### Setting the density of Si3Sn2C5 (Cm) by varying the strain along [010] under uniaxial stress

We search for the strain along [010] under uniaxial stress that sets the density of Si3Sn2C5 (Cm) to 5.043 g/cm³ within 0.008 g/cm³. Each run uses PBE in VASP. Calculations are available only at -2.4, -1.2, 0, +1.2 and +2.4 %.

We begin with 0 %, which gives 5.026 g/cm³.

The current result is too low. It is known that stretching a crystal usually lowers its density. This points to -2.4 %, which yields 5.107 g/cm³.

The target lies between the results at -2.4 % and 0 %, so the next run is at -1.2 %, between the two. It gives 5.066 g/cm³.

Settings -1.2 % and 0 % are adjacent, and their results enclose the target of 5.043 g/cm³. Neither is within the tolerance. The search therefore ends without a match. The nearest result is 5.026 g/cm³, obtained with 0 %. Interpolation suggests about -0.5 %.